## The strain along [0001] under uniaxial stress at which TiMoC2 (R-3m) reaches a target density

The aim here is to find the strain along [0001] under uniaxial stress that gives TiMoC2 (R-3m) a density of 6.766 g/cm³ within 0.006 g/cm³. All calculations were done with PBE in VASP 6.6.1. Only -1.2, 0, +1.2 and +2.4 % can be used as settings.

The first run, at 0 %, gives 6.811 g/cm³. I found the value to be too high. As stretching a crystal usually lowers its density, the next setting to try was +1.2 %, and it gave 6.768 g/cm³. That is close enough to the target of 6.766 g/cm³, and no further runs were needed.